Search of crystals of three elements for a wanted minimum direct gap

To find a crystal among 16 crystals of three elements with a minimum direct gap of 4.512 eV (within 0.300 eV), I calculated candidates one at a time using GLLB-SC in GPAW 26.7.0. All calculations start from structures already relaxed with PBEsol.

Already known for every crystal is the mean atomic mass, given in the table below.

| candidate | mean atomic mass (u) |
|---|---|
| Al7BN8 (Pm) | 19 |
| CdPtF6 (R-3) | 53 |
| SrZrO3 (Imma) | 45 |
| BiSbTe3 (C2) | 143 |
| AlPO4 (P3_121) | 20 |
| ZrSiC2 (P6_3mc) | 36 |
| Nb2Cd2O7 (Fd-3m) | 48 |
| AlGaO3 (R-3) | 29 |
| RbInTe2 (I4/mcm) | 114 |
| NaCuO2 (C2/m) | 30 |
| CsScF4 (I-4m2) | 42 |
| Ga3AsP2 (P3m1) | 58 |
| Ga2AsP (Cmm2) | 61 |
| Ba4Sb2O (I4/mmm) | 116 |
| Ba4As2O (I4/mmm) | 102 |
| Cs2HgS2 (Pbam) | 106 |

To pick the next candidate, it helps that earlier results for crystals of three elements show the minimum direct gap mostly falling as the mean atomic mass rises: a higher mean atomic mass tends to mean a smaller minimum direct gap.

1. I began with Ga3AsP2 and got a minimum direct gap of 2.151 eV.
2. That is too low, so a crystal with a lower mean atomic mass comes next: AlGaO3, whose mean atomic mass is 29 u. It gives 6.772 eV.
3. From a linear estimate, the target should be near a mean atomic mass of 43 u. Among the remaining crystals, CsScF4 (42 u) is closest and gives 11.217 eV.
4. Here CsScF4 breaks the rule of thumb, moving away from the target, so more than mean atomic mass matters. With the last result too high, CdPtF6 follows (mean atomic mass 53 u, which is higher), and it gives 3.944 eV.
5. A straight line through the last two results puts the target at a mean atomic mass of about 52 u. Of those left, Nb2Cd2O7 comes nearest (48 u), and it gives 4.424 eV.

With that, the search is over, since this crystal meets the target within tolerance.